At which biaxial strain in its plane does the film height of Bi3SbTe6 (single layer) reach 7.380 Å, within 0.010 Å? Calculations with LDA in SIESTA 5.4.2 answer this. The available settings are limited to 0, +0.8, +1.6 and +3.2 %.

The search starts at 0 %, with a result of 7.510 Å.

Run one, at the limit of the range, gave too high a value, which leaves the settings on one side. Of these, +1.6 % is next and yields 7.382 Å. This meets the target within the tolerance. The search ends after two runs.